Selection from crystals of four elements by effective hole mass

One candidate at a time, the effective hole mass of 13 crystals of four elements is calculated with r2SCAN in VASP until one comes to 1.8 mₑ, within 0.1 mₑ. Structure relaxation was done separately, with PBE, before these calculations.

The table lists the band gap of every candidate, taken from earlier calculations.

```
candidate    structure  band gap (eV)
AlBiTeO2          I4mm           0.34
KScZr2O6          Amm2           3.88
Al2GaIn2Sb5         Cm           0.54
Zr2HfTiS8        P-4m2           0.60
Zn2AlCuSe4       I-42m           1.28
TiSnPb2O6           Pm           2.44
AlGaBi2O6          R-3           2.99
Al3In2BN6         P3m1           0.48
ScAl3In2N6        P3m1           1.08
Zr2TiSiO8         C2/m           1.85
Mg3Zn3Cd2O8       P3m1           1.06
TiSnPb2O6        Fm-3m           3.02
AlIn4As2P3         R3m           0.70
```

In earlier results for crystals of four elements, the effective hole mass is mostly larger when the band gap is larger. This is used to choose the next candidate. For AlIn4As2P3, the first candidate, the effective hole mass comes out as 0.2 mₑ. This is too low, so the next candidate has a larger band gap: TiSnPb2O6 (Fm-3m), with 3.02 eV. It gives 0.8 mₑ. The value is below the target, so KScZr2O6 comes next. Its band gap, 3.88 eV, is larger, and its result is 1.8 mₑ. It matches the target of 1.8 mₑ. Search complete after three runs.